From a set of 11 crystals that contain arsenic, a crystal with a minimum direct gap of 0.345 eV, within 0.040 eV, is to be found by successive MS2 calculations with VASP. The crystal structures were not relaxed in these calculations but taken from a prior relaxation with PBEsol. The following table gives the mean atomic mass of each candidate, which is known in advance.

| candidate | mean atomic mass (u) |
|---|---|
| Al2GaIn3As3P3 (Cm) | 65 |
| AlIn4AsP4 (R3m) | 69 |
| AlGaInAs3 (Imm2) | 73 |
| AlGa3SbAs3 (Pm) | 73 |
| B2SbAs (P-4m2) | 55 |
| Al4SbAs3 (I-42m) | 57 |
| Al6SbAs3P2 (Cm) | 48 |
| Ga4SbAs3 (I-42m) | 78 |
| GaInAs2 (Cm) | 84 |
| Mg6AsP3 (R-3m) | 31 |
| Al2InSb2As (P3m1) | 81 |

For crystals that contain arsenic, it is known from earlier results that the minimum direct gap is mostly smaller where the mean atomic mass is higher. This relation is applied when candidates are chosen.

A value of 1.558 eV is obtained for Al6SbAs3P2, the first candidate. The result lies above the target, and the next candidate is therefore GaInAs2, whose mean atomic mass is higher at 84 u. A value of 0.333 eV is obtained. This crystal is therefore the one sought, and the search was ended after two runs.